## Search for the biaxial strain in the (0001) plane that gives FeNi2SbO6 (R3) a target in-plane stress

The question is at which biaxial strain in the (0001) plane the in-plane stress of FeNi2SbO6 (R3) reaches 5.7 GPa, within 0.6 GPa. Calculations with PBE in VASP answer it. No runs can be made at settings other than -2, -1, +1 and +2 %.

Run 1: -2 %. Result: -6.5 GPa. The current value is too low. It is known that more stretching needs more tensile stress. The next setting is chosen on that basis. The run uses -1 %. It gives -3.2 GPa. Drawing a straight line through the last two runs puts the target at about +1.7 %. The run is made at +2 %, as close as possible. It gives 6.0 GPa. This value is within the tolerance around the target of 5.7 GPa. The search is complete after three runs.

Every run described above appears in the next table. The order matches the order of the calculations.

```
strain (%)  in-plane stress (GPa)
-2                           -6.5
-1                           -3.2
2                             6.0
```